The task is to find the thickness of a film with (11-20) faces that brings the minimum direct gap of CdPbTeSe (P3m1) to 2.226 eV, within 0.040 eV. Each run uses HSEsol in VASP 6.6.1. A separate method, PBEsol, supplies the relaxed crystal structures used here. Runs are possible at 4.6, 6.9, 9.2 and 11.6 Å only.

The first run, at 11.6 Å, gives 2.019 eV. The opening run takes the outermost setting and falls short of the target. No setting lies further out, so the next candidate is 6.9 Å. It gives 2.402 eV. The target lies between the results at 6.9 Å and 11.6 Å, so the next run uses 9.2 Å, which lies between them. It gives 2.205 eV. This lies within the tolerance, so the search stops here.